An elastic constant C13 of 56.18 GPa, within 3.00 GPa, is the target for a search among 11 crystals that contain magnesium. Each candidate is calculated in turn with PBEsol in VASP.

Listed below is the mean nearest-neighbour distance of every candidate, as known from earlier calculations.

| candidate | mean nearest-neighbour distance (Å) |
|---|---|
| Mg4ZnCdO6 (P-3m1) | 2.131 |
| K2MgF4 (I4/mmm) | 2.168 |
| MgAgP (P4/nmm) | 2.600 |
| MgPbN2 (R-3m) | 2.302 |
| MgZn2O3 (P3m1) | 1.973 |
| MgZn2CdO4 (R3m) | 1.988 |
| Cs2Mg2I3Br3 (P-6m2) | 2.995 |
| MgZnCd2Te4 (P-4m2) | 2.740 |
| Mg4ZnO5 (I4/mmm) | 2.101 |
| MgAl3Si8 (R-3m) | 2.501 |
| Rb2MgF4 (I4/mmm) | 2.243 |

For crystals that contain magnesium, earlier results indicate that the elastic constant C13 is mostly lower where the mean nearest-neighbour distance is larger. Candidates are chosen accordingly.

1. The elastic constant C13 of MgZnCd2Te4, taken first, comes out as 35.74 GPa.
2. With the result too low, MgAl3Si8 is calculated next, as its mean nearest-neighbour distance of 2.501 Å is smaller. The value obtained is 40.06 GPa.
3. As the last value lies below the target, MgPbN2, with a smaller mean nearest-neighbour distance of 2.302 Å, follows. It yields 56.14 GPa.

The target of 56.18 GPa is met, so this is the crystal that was looked for.